Progress on adjusting biaxial strain in the (0001) plane to bring the volume per atom of CsKBr2 (P-3m1) to a target value

The question for CsKBr2 (P-3m1) is at which biaxial strain in the (0001) plane its volume per atom reaches 42.454 Å³, within 0.060 Å³. We answer it with r2SCAN calculations in VASP 6.6.1. The calculations can be done at -0.75, 0, +0.75 and +1.5 % and at no other settings.

The search begins at 0 %, with a result of 42.014 Å³. Our current value was too low. Physics helps here: stretching a crystal usually gives it more volume. That fixes the side of the next setting, +0.75 %, and the run there gave 42.417 Å³. This result is inside the tolerance, so the search is complete.